This section finds, by PET-OMat-S calculations in UPET, the pressure at which the lattice parameter b of SiGe2 (C2/m) comes within 0.01 Å of 3.97 Å. Calculations are available only at 0, 2, 4 and 8 GPa.

The search begins at 0 GPa with a result of 4.00 Å. It is known that pressure usually shortens the lattice parameters. As the value so far is too high, the search continued with 4 GPa. The result was 3.93 Å. The straight line through the previous two results meets the target at roughly 1.7 GPa, so the next run is at 2 GPa, the closest setting available. It gives 3.96 Å. This satisfies the tolerance for the target value 3.97 Å, and the search ends after three runs.